The question addressed here is which of 15 crystals of two elements has a minimum direct gap of 12.62 eV, within 0.40 eV. The minimum direct gap is calculated with DD-RSH-CAM in VASP for one candidate at a time. The crystal structures used in these calculations had previously been relaxed with HSE06+D3. The mean atomic mass of each candidate is already known and is listed in the table below.

```
candidate	mean atomic mass (u)
AlS (P6_3/mmc)	30
GaSe (P6_3/mmc)	74
SiS2 (CdI2 type)	31
CO2 (Pnma)	15
Se2C (rutile)	57
CO2 (Pa-3)	15
WS2 (R3m)	83
InSe (R3m)	97
CS2 (P4_2/mnm)	25
GeCl3 (R-3)	45
GeI3 (R-3)	113
CS2 (rutile)	25
N2O (Pnma)	15
GeBr3 (R-3)	78
MoSe2 (R3m)	85
```

Among crystals of two elements, a higher mean atomic mass has mostly gone together with a smaller minimum direct gap in earlier results, which provides a guide for the search.

For the first candidate, GeCl3, the result is 7.07 eV. Since this is too low, a crystal with a lower mean atomic mass is taken next: CO2 (Pnma), with a mean atomic mass of 15 u, which gives 12.55 eV. It follows that this is the crystal being looked for, found after two runs.